To find the crystal among 15 crystals of space group P6_3/mmc whose density is 5.90 g/cm³, within 0.60 g/cm³, the candidates were calculated one by one with VASP 6.6.1 at the RPBE level.

Each candidate is listed below together with its mean atomic mass, which was known in advance.

```
candidate  mean atomic mass (u)
Sr                           88
Ga                           70
Rh                          103
Na3Bi                        69
Te                          128
Bi                          209
Y                            89
Re2C                        128
P                            31
Al                           27
Lu                          175
B                            11
W                           184
In                          115
Cu                           64
```

Among crystals of space group P6_3/mmc, previous results suggest that when the mean atomic mass is higher, the density is mostly higher too, so this relation was used to select candidates.

The first candidate is Bi, whose density comes out as 10.65 g/cm³. Because the last result is too high, Lu was taken next, as its mean atomic mass of 175 u is lower, and the calculation gives 9.47 g/cm³. A linear estimate from the last two results places the target near a mean atomic mass of 72 u. Among the candidates left, Ga is closest at 70 u, and its result is 5.88 g/cm³. This is close enough to the target of 5.90 g/cm³, so this crystal is the one that was sought, found after three runs.